A search over crystals of space group P6_3/mmc for a chosen value of minimum direct gap

Among 13 crystals of space group P6_3/mmc, we look for one with a minimum direct gap of 4.093 eV, within 0.100 eV. The minimum direct gap is calculated with HSE06 in the unnamed plane-wave code for one candidate after another. We did not relax the structures with the same method: that step had already been done with PBEsol.

For every candidate the mean atomic mass is known beforehand, and we list it below.

| candidate | mean atomic mass (u) |
|---|---|
| GaCuO2 | 41 |
| Si | 28 |
| TlBiS2 | 119 |
| ScInO3 | 42 |
| HgS | 116 |
| ScTlS2 | 78 |
| Na3Sb | 48 |
| AlInO3 | 38 |
| AlCuO2 | 31 |
| InTlS2 | 96 |
| CoAgO2 | 50 |
| InCuO2 | 53 |
| GaInO3 | 47 |

A useful guide comes from earlier results for crystals of space group P6_3/mmc. Those with a higher mean atomic mass mostly have a smaller minimum direct gap, so we pick candidates with this in mind.

Starting with GaInO3, we obtain 3.462 eV. This is too low, so we turn to a crystal with a lower mean atomic mass: AlCuO2, whose mean atomic mass is 31 u. It gives 4.025 eV. That is close enough to the target of 4.093 eV, so this crystal is our answer.